**Which of the crystals of space group Fmm2 has the wanted band gap**

Which of 10 crystals of space group Fmm2 has a band gap of 0.21 eV, within 0.02 eV? We calculate the band gap for one candidate at a time with PBE in GPAW 26.7.0. Earlier calculations give the volume per atom for every candidate. These values are collected in the following table.

```
candidate      volume per atom (Å³)
W3Si2Ge4                      14.85
Al2GaInSb2As2                 28.08
CdRh2Ge3                      17.04
K2Au2I3Cl3                    38.02
K2Au2I3F3                     36.37
TiTaAl9W                      15.62
CoNi2PtB2                      9.74
K2SnI3Br3                     40.52
TiTaNbAl9                     15.99
K2Au2I3Br3                    40.21
```

For crystals of space group Fmm2, earlier results link a larger volume per atom to a larger band gap in most cases. The choice of candidates follows this rule. We start with CoNi2PtB2 and obtain a band gap of 0.00 eV. The result falls short of the target. We pick a crystal with a larger volume per atom, CdRh2Ge3 at 17.04 Å³, and obtain 0.00 eV. Since the value is below the target, the next choice is Al2GaInSb2As2, whose volume per atom is larger at 28.08 Å³. The result is 0.21 eV. Al2GaInSb2As2 reaches 0.21 eV, close enough to 0.21 eV, after three runs.